For V (bcc), the pressure giving a density of 6.75 g/cm³, within 0.02 g/cm³, is located through r2SCAN calculations in the unnamed plane-wave code. The available settings are limited to 0, 4, 8, 12 and 16 GPa. No other values can be run.

Starting at 16 GPa gives 6.85 g/cm³. The value is too high. Since pressure raises the density, the next run uses 12 GPa, which gives 6.74 g/cm³. That meets the target within the tolerance. The search stops here after two runs. Between the runs, interpolation gives about 12.36 GPa for exactly 6.75 g/cm³.